**Finding the pressure that gives Sb (R-3m) a chosen mean nearest-neighbour distance**

At which pressure does Sb (R-3m) have a mean nearest-neighbour distance of 2.926 Å, within 0.001 Å? Calculations with LDA in SIESTA 5.4.2 provide the answer. We cannot choose the setting freely, because runs are possible only at 0, 0.5, 1 and 2 GPa.

The search begins at 0 GPa, where the value is 2.932 Å. Our current result is too high. We know from physics that pressure usually brings the atoms closer together. This points to 0.5 GPa as the next setting, and the calculation gives 2.929 Å. From a straight line through the two latest points, the target should lie near 1.00 GPa. The closest setting available, 1 GPa, yields 2.926 Å. With this value inside the tolerance, the search is complete after three runs.

The table below lists every run described above, in the order in which it was made.

| pressure (GPa) | mean nearest-neighbour distance (Å) |
|---|---|
| 0 | 2.932 |
| 0.5 | 2.929 |
| 1 | 2.926 |